For CuI (zinc blende), the question is which pressure brings the elastic constant C12 to 46.94 GPa within 0.50 GPa. Calculations with PBEsol in Quantum ESPRESSO were used to find out. It should be said that runs could only be carried out at 0, 0.5, 1 and 2 GPa, and no intermediate settings were considered.

The first run, at 1 GPa, gives 49.11 GPa.

As the value is too high and the right direction is not yet known, the next run was at 0 GPa. It gives 44.45 GPa.

A straight line through the last two runs reaches the target at about 0.53 GPa. The nearest available setting is 0.5 GPa, which gives 46.90 GPa.

This is within the tolerance: 0.5 GPa gives 46.90 GPa, so three runs were enough to reach 46.94 GPa.

The runs are set out below in the order they were done.

```
pressure (GPa)  C12 (GPa)
1                   49.11
0                   44.45
0.5                 46.90
```